Tuning SiGe3 (C2/m) to a wanted in-plane stress by varying the biaxial strain in the (100) plane

To find the biaxial strain in the (100) plane that brings the in-plane stress of SiGe3 (C2/m) to -1.47 GPa (within 0.30 GPa), I ran a series of PBEsol calculations with GPAW 26.7.0. You can't pick an arbitrary value here. Runs are possible only at -1.6, -0.8, +0.8 and +1.6 %.

The first run, at +1.6 %, gives 2.69 GPa. At this point the result is too high. The physics helps here: more stretching needs more tensile stress. So +0.8 % is the sensible next step, and it returns 1.39 GPa. A linear estimate from the last two runs says about -0.96 %. So the next run is at -0.8 %, the nearest available, giving -1.49 GPa. That meets the target within the tolerance, and the search ends here.